# Dependence of the ionisation energy of SiC (zinc blende) on thickness of a hydrogen-capped film with (110) faces

Calculations with HSE06@PBE in GPAW 26.7.0 are used to find the thickness of a hydrogen-capped film with (110) faces at which SiC (zinc blende) has an ionisation energy of 5.863 eV, within 0.010 eV. The geometries used here were obtained from an earlier relaxation with PBE. The available settings are limited to 4.6, 7.7, 10.8 and 13.9 Å.

At 7.7 Å, a value of 5.709 eV is obtained in the first run. This is too low, and one run does not show which way to go, so a second run is made at 4.6 Å. It gives 5.863 eV. The result is close enough to 5.863 eV, so the search is ended. In total, two runs were made.